# Which of the silicon vacancies has the defect formation energy we are after?

We are looking for a crystal with a defect formation energy of 6.44 eV, within 0.20 eV, among 12 silicon vacancies. The defect formation energy of each candidate is calculated with SevenNet-l3i5 in SevenNet, one by one.

The table below collects the outward shift of the neighbours of each candidate, taken from earlier calculations.

```
candidate    crystal structure                                                     defect  mean outward shift of neighbours (Å)
Si5Ge3                    P3m1                 Si vacancy (site 5 of 5), cell of 31 atoms                                -0.580
PdPt7Si7Ge                  Pm                 Si vacancy (site 4 of 5), cell of 31 atoms                                 0.007
HfTiSi4                   F222                Si vacancy (14-fold site), cell of 35 atoms                                -0.021
HfSi                      Pnma                               Si vacancy, cell of 31 atoms                                -0.018
SiC                        R3m                 Si vacancy (site 2 of 5), cell of 69 atoms                                 0.194
W2MoSi6                   C2/m  Si vacancy (next to 3 Mo, 5 Si and 2 W), cell of 26 atoms                                -0.031
Si9C                       R3m                 Si vacancy (site 8 of 9), cell of 39 atoms                                -0.286
Si4Sn3                     R3m                 Si vacancy (site 8 of 8), cell of 41 atoms                                -0.486
La2CuIr4Si3              P-4m2                 Si vacancy (5-fold site), cell of 29 atoms                                 0.097
ZrSiC2                    P3m1                 Si vacancy (site 2 of 2), cell of 31 atoms                                 0.489
Ni6SiGe                 P4/mmm                               Si vacancy, cell of 31 atoms                                -0.004
CoNi3Si8                 Pm-3m                               Si vacancy, cell of 23 atoms                                 0.038
```

For silicon vacancies, earlier results show that outward shift of the neighbours and defect formation energy tend to rise together: a larger outward shift of the neighbours mostly means a higher defect formation energy. We use this to pick the next candidate. We start with the Si vacancy in W2MoSi6, which comes out at 1.22 eV. The value lies below the target. A crystal with a larger outward shift of the neighbours should help, so the Si vacancy in SiC (0.194 Å) is next, giving 6.32 eV. This is the crystal we were looking for.